### Searching crystals of space group Imm2 for a target band gap

The target is a band gap of 2.311 eV, with a tolerance of 0.070 eV. There are 12 crystals of space group Imm2 to choose from. Each band gap comes from an HSE06@PBE calculation in GPAW. Before these calculations, all structures had been relaxed with PBE. The mean atomic mass is already known for each candidate. It is listed below.

| candidate | mean atomic mass (u) |
|---|---|
| Si4GeSn | 50.61 |
| KLi2AuO2 | 46.99 |
| Zr3Si3N8 | 33.57 |
| Na4P3Br3 | 42.46 |
| Na2LiAg2F5 | 36.37 |
| Ga2BAs3 | 62.50 |
| In5AsP4 | 77.29 |
| Cd2HgTe3 | 134.70 |
| Ag2IBr | 105.64 |
| Al2Ga3As3P2 | 54.98 |
| Ga3SbAsP | 72.80 |
| SnPb2Te2Se | 144.55 |

Candidates are chosen with one trend in mind. In earlier results for crystals of space group Imm2, those with a higher mean atomic mass mostly show a smaller band gap.

First, Cd2HgTe3 is calculated. It gives 0.713 eV. The result is below the target. The next candidate should have a lower mean atomic mass. That is Al2Ga3As3P2, at 54.98 u, which gives 2.025 eV. The linear estimate for the mean atomic mass is about 37.60 u. Of the remaining crystals, Na2LiAg2F5 is closest, at 36.37 u. The value is 2.683 eV. The last two results, joined by a straight line, suggest a mean atomic mass of about 46.89 u. KLi2AuO2 is nearest among those left, at 46.99 u. It gives 2.339 eV. This matches the target of 2.311 eV within the tolerance. The search ends with this crystal.